Here we ask which of 10 crystals of space group I-4m2 that contain carbon comes within 0.0200 eV/atom of a formation energy of 0.2314 eV/atom. Calculations with PBEsol in VASP 6.6.1 are run for one candidate after another. Earlier calculations provide the volume per atom of every candidate, as listed here.

```
candidate  volume per atom (Å³)
Si2Ge2SnC                 18.84
Si9C                      17.81
Si2GeC3                   10.84
Si5GeC4                   11.92
NbSi2C3                   11.58
Zr2Mo2CN                  14.10
HfSi2C3                   12.04
Si2PbC3                   12.54
Si2SnC3                   12.01
Ge3Sn5C2                  22.84
```

For crystals of space group I-4m2 that contain carbon, earlier results point to a simple trend: the volume per atom and the formation energy tend to rise together, so a larger volume per atom mostly means a higher formation energy. That trend guides our choice.

First up is Zr2Mo2CN. Its formation energy is -0.5597 eV/atom.

That is too low, so next we take a crystal with a larger volume per atom: Ge3Sn5C2, whose volume per atom is 22.84 Å³. It gives 0.5059 eV/atom.

Too high. The next candidate should have a smaller volume per atom, so we pick Si2Ge2SnC, with 18.84 Å³, and get 0.4037 eV/atom.

That is too high, so next we take a crystal with a smaller volume per atom: Si9C, whose volume per atom is 17.81 Å³. It gives 0.1635 eV/atom.

So the search ends without a match. Going by the results so far and the rule that guided the search, the crystal we want should have a volume per atom between 17.81 Å³ and 18.84 Å³, but none of the untried candidates falls in that range. The closest result was that of Si9C, at 0.1635 eV/atom.